We look for a crystal with a density of states near the Fermi level of 0.81 states/eV per atom, within 0.02 states/eV per atom, among 11 films that contain calcium. Candidates are calculated one at a time with PBE, using VASP.

Earlier calculations give the mean nearest-neighbour distance of each candidate, as listed below.

```
candidate          crystal structure                    film  mean nearest-neighbour distance (Å)
Ca2LiMg(110)                 Heusler                   8.4 Å                               3.3351
CaZn2Si2(100)                   Imm2                   6.1 Å                               2.6106
CaNi2As2(100)                 I4/mmm                   4.1 Å                               2.3945
Ca6MgAu(100)                    C2/m                  17.7 Å                               3.0516
CaNi2Si2(100)                 I4/mmm                   8.0 Å                               2.4068
CaZrCu2Sn2(11-20)                R3m                   6.7 Å                               2.6919
CaSn(100)                       Cmcm                   4.8 Å                               3.0280
SrCaMg2(11-20)                     –  7 Å, Sr at the surface                               3.3262
CaAg(100)                       Cmcm                   8.2 Å                               2.9869
CaMnSi(100)                   P4/nmm                   9.8 Å                               2.5508
CaMg3Cd2(110)                      –  8 Å, Ca at the surface                               2.9668
```

The selection is guided by a trend seen in earlier results for films that contain calcium: a larger mean nearest-neighbour distance mostly comes with a higher density of states near the Fermi level. Starting with CaZn2Si2(100), the calculated density of states near the Fermi level is 0.38 states/eV per atom. Since the value is too low, the next choice is CaSn(100), with a larger mean nearest-neighbour distance of 3.0280 Å. The result is 1.40 states/eV per atom. A straight line through the last two results puts the target at a mean nearest-neighbour distance of about 2.7866 Å. Of the candidates left, CaZrCu2Sn2(11-20) comes nearest, at 2.6919 Å, and it gives 0.80 states/eV per atom. The result lies within the tolerance, which makes this the crystal the search set out to find.